# The electron affinity of sheets that contain selenium and the choice of a suitable crystal

Using rSCAN in GPAW 26.7.0, the electron affinity is calculated for one candidate after another, in order to find which of 11 sheets that contain selenium reaches 5.01 eV within 0.05 eV. The geometries used here come from a relaxation carried out beforehand with r2SCAN.

The table below lists the band gap of each candidate, as obtained in earlier calculations.

| candidate | band gap (eV) |
|---|---|
| Zr3TeSeS4 | 1.03 |
| HfTeSe | 0.29 |
| In2SeS | 2.02 |
| Zr2Se3S | 0.92 |
| Ga3TeSeS | 2.16 |
| InSe | 1.90 |
| Al3TeSeS | 2.12 |
| Hf3TeSeS4 | 1.15 |
| In3TeSeS | 1.83 |
| GaIn5Te3Se3 | 1.77 |
| TiPt2TeSe4S | 0.20 |

Among sheets that contain selenium, the electron affinity has in earlier results mostly fallen as the band gap rises, and the search is guided accordingly.

The first candidate is In2SeS, whose electron affinity comes out as 4.42 eV. To raise the result, the search moves to a smaller band gap: Hf3TeSeS4, with 1.15 eV, gives 4.98 eV. This crystal is therefore the one sought, and the search ends.